Reaching a target mean nearest-neighbour distance in BaTi2PbO6 (Pmm2) by varying the strain along [001] under uniaxial stress

The question addressed by these PBEsol calculations in VASP is at which strain along [001] under uniaxial stress the mean nearest-neighbour distance of BaTi2PbO6 (Pmm2) equals 2.043 Å, within a tolerance of 0.001 Å. Only the settings -2, -1, 0, +1 and +2 % were available for the runs.

We start at −2 %, where the calculation yields 2.053 Å.

The opening run sat at one end of the available settings, and the value it produced was too high. The remaining candidates all lie on one side, so −1 % comes next. Its result is 2.048 Å.

A straight line through the last two runs reaches the target at about 0.0 %. The nearest available setting is 0 %, which gives 2.043 Å.

The result lies within the tolerance, and the search is complete after three runs.